The target is a minimum direct gap of 4.278 eV, with a tolerance of 0.050 eV. There are 8 sheets that contain cadmium to choose from. Each minimum direct gap comes from a PBE+D3(BJ) calculation in the unnamed code.

Previously calculated values of the mean nearest-neighbour distance are shown below. Each row is one candidate.

```
candidate                  form  mean nearest-neighbour distance (Å)
CdCl2                  4 layers                                 2.65
CaCdI4                 3 layers                                 3.04
CdBr2      parallel, Br over Cd                                 2.80
MgCdI4             single layer                                 2.94
MgCdCl4            single layer                                 2.55
CdMoTeO6           single layer                                 1.87
CaCdBr4                3 layers                                 2.82
ZnCd3Se4               3 layers                                 2.62
```

Among sheets that contain cadmium, a larger mean nearest-neighbour distance usually goes with a smaller minimum direct gap. The search uses this to pick the next candidate.

Candidate one is CdBr2. Its calculated minimum direct gap is 3.063 eV. The last result is too low. A smaller mean nearest-neighbour distance should help, so MgCdCl4 (2.55 Å) is calculated. It gives 4.252 eV. The search is complete after two runs. This crystal meets the target.